Which of 10 films with (010) faces has an electron affinity of 4.81 eV, within 0.10 eV? We calculate the electron affinity one candidate at a time with PBE in CP2K. The crystal structures used here had been relaxed beforehand with PBEsol. Earlier calculations give the band gap of each candidate, listed below.

```
candidate,crystal structure,film,band gap (eV)
AlGa3As2P2(010),Cm,3.9 Å,1.81
GeSnTe2(010),Cm,8.6 Å,0.51
CaC2(010),C2/c,8.2 Å,2.05
SiGeO4(010),Pc,14.1 Å,2.90
AlGa2AsP2(010),Imm2,3.9 Å,1.90
GaBSO2(010),Ima2,13.5 Å,1.17
CaH2(010),Pnma,3.5 Å,3.36
LaY3O6(010),Cm,7.3 Å,2.68
KHS(010),P2_1/m,4.9 Å,3.14
GeSnO4(010),Cmmm,9.8 Å,0.85
```

Earlier results for films with (010) faces show that those with a larger band gap mostly have a smaller electron affinity, which helps choose where to look next.

Our first calculation is for GeSnO4(010) and gives 6.50 eV.

Being too high, this points towards a larger band gap. The candidate AlGa3As2P2(010), with a band gap of 1.81 eV, gives 3.78 eV.

Following a straight line through the two latest results, we aim for a band gap of about 1.45 eV. That points to GaBSO2(010) (1.17 eV), which gives 5.05 eV.

No candidate left to try has a band gap between 1.17 eV and 1.81 eV, which is where the results so far and the search rule place the wanted crystal. The search therefore ends without finding it. For reference, the closest value was 5.05 eV, for GaBSO2(010).